## Screening crystals that contain hafnium for a given formation energy

Which of the 9 crystals that contain hafnium has a formation energy within 0.100 eV/atom of -1.590 eV/atom? I calculated the candidates in turn with vdW-DF-cx, using SIESTA 5.4.2. The mean nearest-neighbour distance of each candidate is known from earlier calculations and is listed below.

```json
[
  {"candidate": "Hf3AlN2 (Immm)", "mean nearest-neighbour distance (Å)": 2.2513},
  {"candidate": "CaHfF6 (Fm-3m)", "mean nearest-neighbour distance (Å)": 2.0374},
  {"candidate": "HfPbO3 (P4mm)", "mean nearest-neighbour distance (Å)": 2.1605},
  {"candidate": "ZrHfO4 (R-3m)", "mean nearest-neighbour distance (Å)": 2.1900},
  {"candidate": "Hf4Te3Se3S2 (P3m1)", "mean nearest-neighbour distance (Å)": 2.6933},
  {"candidate": "HfTa3N4 (C2/m)", "mean nearest-neighbour distance (Å)": 2.2278},
  {"candidate": "HfTiN (Pmn2_1)", "mean nearest-neighbour distance (Å)": 2.1321},
  {"candidate": "HfW3N4 (C2/m)", "mean nearest-neighbour distance (Å)": 2.1918},
  {"candidate": "Hf3RuN4 (R-3m)", "mean nearest-neighbour distance (Å)": 2.2136}
]
```

The choice of the next candidate is guided by earlier results for crystals that contain hafnium, in which a larger mean nearest-neighbour distance mostly coincided with a higher formation energy.

For the first candidate, Hf4Te3Se3S2, the formation energy comes out as -1.301 eV/atom.

The value is too high. Moving to a smaller mean nearest-neighbour distance, the next candidate was HfTa3N4, with 2.2278 Å, and it gave -1.453 eV/atom.

Since the result is above the target, I chose a crystal with a smaller mean nearest-neighbour distance, namely Hf3RuN4 (2.2136 Å), which gave -1.605 eV/atom.

The result agrees with -1.590 eV/atom, which identifies this crystal as the one sought.